Screening crystals of space group Pc that contain nitrogen for a target band gap

We search 11 crystals of space group Pc that contain nitrogen for one with a band gap of 0.64 eV. A deviation of up to 0.09 eV is accepted. Each candidate is calculated in turn with PBE in VASP. We already have the volume per atom of each candidate from earlier calculations. The values are as follows.

```
candidate   volume per atom (Å³)
Mg2SiSnN4                   12.5
Ta2Nb4C3N3                  11.2
Ta2PN2Cl                    14.5
Cd2SiGeN4                   12.9
YGa3N4                      13.2
Ta2PBrN2                    20.3
AlGaAsN                     17.9
TaNbN2                      10.9
TaNbAsN                     16.6
Ga3AlN4                     11.5
Cd2SiSnN4                   14.0
```

Earlier results for crystals of space group Pc that contain nitrogen show a pattern. Those with a larger volume per atom mostly have a smaller band gap. This guides our choice among them. Ta2PBrN2 is the first candidate. It gives a band gap of 0.00 eV. This is below the target. A smaller volume per atom should help. AlGaAsN has a volume per atom of 17.9 Å³, and its result is 0.00 eV. Since the result is too low, the next candidate has a smaller volume per atom. It is TaNbAsN, whose volume per atom is 16.6 Å³. The calculation gives 0.00 eV. The result is too low. The search moves to a smaller volume per atom. The next candidate is Cd2SiSnN4, at 14.0 Å³. It yields 0.61 eV. This is within the tolerance of the target. This crystal is the one we were looking for.